A crystal with a given lattice parameter a among crystals of the CsCl type

Search over 10 crystals of the CsCl type for a lattice parameter a of 4.11 Å within 0.05 Å. Method: PBE+D4 in the unnamed code, one candidate per run.

Already available for all candidates is the mean atomic mass:

| candidate | mean atomic mass (u) |
|---|---|
| TiCo | 53.40 |
| IrAl | 109.60 |
| TlCl | 119.91 |
| CoAl | 42.96 |
| RhAl | 64.95 |
| PdIn | 110.62 |
| RuAl | 64.03 |
| AlNi | 42.84 |
| TlBr | 142.14 |
| TlI | 165.64 |

Earlier results for crystals of the CsCl type show that those with a higher mean atomic mass mostly have a larger lattice parameter a. This guides the choice.

1. For TiCo, tried first, the lattice parameter a comes out at 2.96 Å.
2. Too low. Next is TlCl, whose mean atomic mass is higher (119.91 u). Result: 3.95 Å.
3. The last two results, joined by a straight line, point to a mean atomic mass near 130.66 u. TlBr, at 142.14 u, comes nearest and gives 4.13 Å.

The result meets 4.11 Å within the tolerance, and this crystal is the one looked for.